For NaBiS2 (R-3m), the biaxial strain in the (0001) plane is sought at which the band gap equals 1.53 eV within 0.01 eV. All runs use PBE in VASP 6.6.1. Of all possible settings, only -1.5, -1, -0.5 and 0 % are covered by calculations.

The search begins at 0 %, with a result of 1.46 eV. Too low a value at the very first setting, which lies at one end of the range, leaves settings on one side only. Of these, -1 % is tried next and gives 1.53 eV. That result meets the target of 1.53 eV within the tolerance, so no further runs are needed.